Here is the question. At which pressure does the lattice parameter b of La4Y2O9 (C2/m) reach 3.7971 Å, within 0.0040 Å? We answer it with PBEsol calculations in VASP 6.6.1. The catch is that runs exist for 0, 5, 10 and 15 GPa and for nothing in between.

We start at 10 GPa. The result is 3.7718 Å.

The value came out too low. What we know is that pressure usually shortens the lattice parameters. So 5 GPa is the sensible next step. It gives 3.7955 Å. That meets the target. At 5 GPa the value is 3.7955 Å. It took two runs.